This search runs through 11 sheets that contain tantalum, one r2SCAN+D3(BJ) calculation in VASP 6.6.1 at a time, until a work function of 5.10 eV, within 0.05 eV, turns up.

Earlier work has calculated the mean nearest-neighbour distance for all candidates. The table lists them.

```json
[
  {"candidate": "TaMoSe2S2", "form": "2 layers", "mean nearest-neighbour distance (Å)": 2.47},
  {"candidate": "TaIrTe4", "form": "single layer", "mean nearest-neighbour distance (Å)": 2.69},
  {"candidate": "TaMoSe4", "form": "single layer", "mean nearest-neighbour distance (Å)": 2.55},
  {"candidate": "TaSnS4", "form": "2 layers", "mean nearest-neighbour distance (Å)": 2.48},
  {"candidate": "HfTaTe2S2", "form": "single layer", "mean nearest-neighbour distance (Å)": 2.60},
  {"candidate": "TaTe2", "form": "single layer", "mean nearest-neighbour distance (Å)": 2.74},
  {"candidate": "TaNbPdS6", "form": "single layer", "mean nearest-neighbour distance (Å)": 2.40},
  {"candidate": "TaMoS4", "form": "2 layers", "mean nearest-neighbour distance (Å)": 2.42},
  {"candidate": "TaSn3Se8", "form": "2 layers", "mean nearest-neighbour distance (Å)": 2.63},
  {"candidate": "TaWS4", "form": "single layer", "mean nearest-neighbour distance (Å)": 2.42},
  {"candidate": "TaWMo2S8", "form": "2 layers", "mean nearest-neighbour distance (Å)": 2.41}
]
```

For sheets that contain tantalum, earlier results link the two properties in opposite directions: where the mean nearest-neighbour distance is larger, the work function is mostly smaller. That pattern steers the search.

First up is TaNbPdS6, yielding 5.68 eV.

Too high. We turn to TaMoSe4, whose mean nearest-neighbour distance is larger at 2.55 Å, and obtain 5.60 eV.

Since the value lies above the target, we choose TaIrTe4 for its larger mean nearest-neighbour distance, 2.69 Å. Its result is 4.50 eV.

The last two results, joined by a straight line, suggest a mean nearest-neighbour distance of about 2.61 Å. Among those left, HfTaTe2S2 (2.60 Å) fits best. Its result is 4.64 eV.

After four runs, the search ends without a match. The results so far and the rule that guides the search put the mean nearest-neighbour distance of the wanted crystal between 2.55 Å and 2.60 Å, yet none of the untried candidates falls in that range. The closest result belongs to HfTaTe2S2, at 4.64 eV.